The question is this. Which of 8 crystals that contain aluminium has a minimum direct gap of 0.59 eV, within 0.10 eV? The minimum direct gap is calculated for one candidate at a time, with PBEsol in Quantum ESPRESSO.

Earlier calculations give the volume per atom for every candidate. The following table lists them.

```
candidate,structure,volume per atom (Å³)
Zn2Al3InO8,R-3m,10.3
Ca2TaAlO6,P4/mmm,11.5
ScZn2Al3O8,R-3m,10.0
Al4SbAs2P,P-42m,23.7
AlN,P6_3/mmc,9.8
AlCd2AgTe4,I-42m,32.0
Al3InO6,R32,9.5
Sc3AlInN5,Imm2,10.9
```

The choice is guided by a trend. For crystals that contain aluminium, those with a larger volume per atom mostly show a smaller minimum direct gap. The starting candidate is Zn2Al3InO8. The value obtained is 2.92 eV. The result lies above the target. We therefore turn to a crystal with a larger volume per atom: Al4SbAs2P, at 23.7 Å³. Its value is 0.53 eV. With this result the target is met. The search ends here.